# Determination of the strain along [0001] under uniaxial stress at which MgCdS2 (P3m1) attains a given minimum direct gap

The question to be answered is at which strain along [0001] under uniaxial stress the minimum direct gap of MgCdS2 (P3m1) reaches 3.719 eV, within 0.007 eV. It is answered by calculations with GLLB-SC in GPAW. The geometries were taken from an earlier relaxation carried out with PBEsol. Calculations can be carried out at the following settings only: -1.5, 0, +1.5 and +3 %.

The first run, at 0 %, gives 3.689 eV. A value below the target is obtained, and a second point is needed to see the trend. At +3 %, the result is 3.582 eV.

If the last two points are joined by a straight line, the target is met at roughly -0.8 %. At -1.5 %, the nearest setting that can be used, the result is 3.715 eV. The required value, 3.719 eV, is reproduced within the tolerance, and the search is concluded.

For reference, every run is summarized below in the order of execution.

```
strain (%)  minimum direct gap (eV)
0                             3.689
3                             3.582
-1.5                          3.715
```